Share of In replaced by Ga and the volume per atom of AlIn3P4 (I-42m)

This search looked for the share of In replaced by Ga that brought the volume per atom of AlIn3P4 (I-42m) to 20.814 Å³, within 0.200 Å³, using SevenNet-l3i5 calculations in SevenNet 0.13.0. Runs were possible only at 0, 16.7, 66.7, 83.3 and 100 %.

The first calculation was done at 83.3 % and gave 21.476 Å³. Since the result was too high and a single run did not show the direction, 16.7 % was tried next. The value there was 24.301 Å³. A straight line through the last two runs reached the target at about 99 %. The nearest available setting was 100 %, which gave 20.831 Å³. Since this lay within the tolerance, the search was complete.